For Ba2ZrTaO6 (P4/mmm), I searched for the strain along [100] under uniaxial stress that gives a volume per atom of 14.709 Å³ within 0.020 Å³, using PBE in VASP 6.6.1. Only -2, -1, 0, +1 and +2 % can be run, and nothing in between.

A first run at 0 % yields 14.640 Å³. The last value is too low, and stretching a crystal usually gives it more volume. The next setting is therefore +2 %, with a result of 14.802 Å³.

A straight-line estimate through the last two runs gives about +0.9 %. Running the nearest setting, +1 %, yields 14.720 Å³. That is within the tolerance of the target, so the search stops here after three runs.